Finding the biaxial strain in the (111) plane that gives WS3 (ReO3 type) a wanted mean nearest-neighbour distance

We want to find the biaxial strain in the (111) plane at which WS3 (ReO3 type) attains a mean nearest-neighbour distance of 2.3398 Å, to within 0.0010 Å. This is done with a series of calculations using GFN1-xTB in tblite. The calculations, however, can only be carried out at -2.4, -1.2, 0, +1.2 and +2.4 %, and at no other settings.

The search opens with a run at 0 %, and the result is 2.3331 Å.

The result up to this point is too low. It is known that stretching a crystal usually moves its atoms apart, so the setting has to be shifted accordingly, and with +1.2 % the calculation gives 2.3405 Å.

That is within the tolerance around the target of 2.3398 Å, which brings the search to an end.

The runs, interpolated, put the setting for exactly 2.3398 Å at approximately +1.09 %.